Our question: which of 16 crystals that contain silver has a formation energy of -0.54 eV/atom, within 0.05 eV/atom? We calculate the formation energy for one candidate at a time, with LDA in SIESTA 5.4.2. From earlier calculations, we have the following values of mean nearest-neighbour distance.

| candidate | structure | mean nearest-neighbour distance (Å) |
|---|---|---|
| CuAgRu | P3m1 | 2.5959 |
| Al3AgAs2Se2 | P-4m2 | 2.4512 |
| Cu2Ag5Sn5 | P3m1 | 2.8145 |
| Al5Cu2Ag5 | P3m1 | 2.6878 |
| AgAu3PtIr | P4mm | 2.7403 |
| CuAgHgSnSe4 | Ama2 | 2.4848 |
| AlCd2AgSe4 | I-42m | 2.4757 |
| Nb2AgRu3 | R-3m | 2.6784 |
| NaAgO | P4/mmm | 2.1258 |
| InAg5 | Pmm2 | 2.8178 |
| Ag3PtSn4 | P2/m | 2.7440 |
| InCoAgPd3 | P3m1 | 2.6154 |
| AlCuAg2 | I-4m2 | 2.6793 |
| LiTa2AgO6 | R3 | 1.9833 |
| LiAgPtH2 | C2/c | 1.8284 |
| TiAlAg2 | P4mm | 2.7573 |

In earlier results for crystals that contain silver, mean nearest-neighbour distance and formation energy mostly rise together. So we pick candidates by their mean nearest-neighbour distance.

1. We begin with Nb2AgRu3. Its calculated formation energy is 0.28 eV/atom.
2. Since the value exceeds the target, the next candidate should have a smaller mean nearest-neighbour distance. This is Al3AgAs2Se2, at 2.4512 Å, which yields -0.51 eV/atom.

This crystal is the one we were looking for.